# The pressure at which AlGaIn2S6 (P-6m2) attains a chosen minimum direct gap

We next determine the pressure that gives AlGaIn2S6 (P-6m2) a minimum direct gap of 0.55 eV, within 0.01 eV, through a series of PBE calculations in CP2K. All structures were taken from an earlier relaxation with PBEsol. Runs are available at 0, 0.5, 1 and 2 GPa and at no other settings.

Beginning at 0 GPa, we find 0.42 eV. Because the first run was already at a limit of the range and came out too low, the remaining choices all fall on one side. 0.5 GPa was next in line and produced 0.45 eV. From a straight line through the last pair of results, the target should be reached near 2.17 GPa. The nearest setting available to us is 2 GPa, and it yields 0.55 eV. This is within the tolerance of the target value, so the search ends here after three runs.